The aim is to find, among 10 crystals of space group R3m, one with a longitudinal speed of sound of 7.684 km/s within 0.200 km/s. Candidates are calculated one after the other with MACE-MPA-0 in MACE. The known mean atomic mass of the candidates is as follows.

| candidate | mean atomic mass (u) |
|---|---|
| Li2Ta3MnO8 | 52.8 |
| Hg7Se5S2 | 133.1 |
| GdTlTeSe | 142.1 |
| AlGaSbAs | 73.3 |
| Mg4Te2SeS | 57.9 |
| Mg3AlGaO6 | 24.1 |
| Ga2In3Sb4As | 104.6 |
| Sc3AlGaN5 | 30.2 |
| GaTlP2 | 84.0 |
| ZrVC2 | 41.5 |

The choice is guided by earlier results for crystals of space group R3m, in which a higher mean atomic mass mostly coincides with a lower longitudinal speed of sound.

Starting with Mg4Te2SeS, the result is 4.534 km/s. Being below the target, this calls for a lower mean atomic mass. Mg3AlGaO6, at 24.1 u, gives 7.574 km/s. The crystal matches the target value 7.684 km/s within the tolerance, which ends the search.